Among crystals of space group I-42m, a crystal with the wanted formation energy

Which of 11 crystals of space group I-42m has a formation energy of −0.4793 eV/atom, within 0.1000 eV/atom? The formation energy is calculated with r2SCAN in the unnamed plane-wave code, one candidate at a time. The table below collects the mean nearest-neighbour distance of the candidates, as found in earlier calculations.

| candidate | mean nearest-neighbour distance (Å) |
|---|---|
| Cu3AsS4 | 2.2676 |
| Cu3PS4 | 2.1656 |
| KGe2BiO6 | 2.0290 |
| Mg2AlAgTe4 | 2.6952 |
| Cu3SbS4 | 2.3071 |
| Zn2AlCuTe4 | 2.6068 |
| Ga4Sn3Pb | 2.8311 |
| Zr2GeSnO8 | 1.9461 |
| LaLuAl2O6 | 1.9914 |
| CaBe3O4 | 1.7356 |
| ZrSn3O8 | 2.0134 |

For crystals of space group I-42m, earlier results indicate that the mean nearest-neighbour distance and the formation energy tend to rise together: a larger mean nearest-neighbour distance mostly means a higher formation energy. The choice of candidates follows this.

The first candidate is Zr2GeSnO8, and its formation energy comes out as −2.7288 eV/atom.

The result is too low. Turning to a larger mean nearest-neighbour distance, the next candidate is Zn2AlCuTe4 (2.6068 Å), which gives −0.4960 eV/atom.

This matches the target of −0.4793 eV/atom, so the search stops with this crystal.